A chosen maximum zone-centre phonon frequency without LO shift for BN (single layer), reached by varying the biaxial strain in its plane

The aim is to find the biaxial strain in its plane at which BN (single layer) has a maximum zone-centre phonon frequency without LO shift of 1436 cm⁻¹, to within 10 cm⁻¹. The runs use non-SCC DFTB+LJ in DFTB+. The choice is limited to 0, +0.75, +1.5 and +3 %. Settings in between can't be run.

The search begins at +0.75 %, with a result of 1360 cm⁻¹. That is too low. One run alone does not tell which way to go, so the next is at +3 %. It gives 1146 cm⁻¹. The last two runs, joined by a straight line, point to about -0.05 %. So the next run is at 0 %, the nearest setting available, and it gives 1431 cm⁻¹. This meets the target, and we stop.

For reference, the full set of runs in the order they were done:

| strain (%) | max. phonon at Γ, no LO shift (cm⁻¹) |
|---|---|
| 0.75 | 1360 |
| 3 | 1146 |
| 0 | 1431 |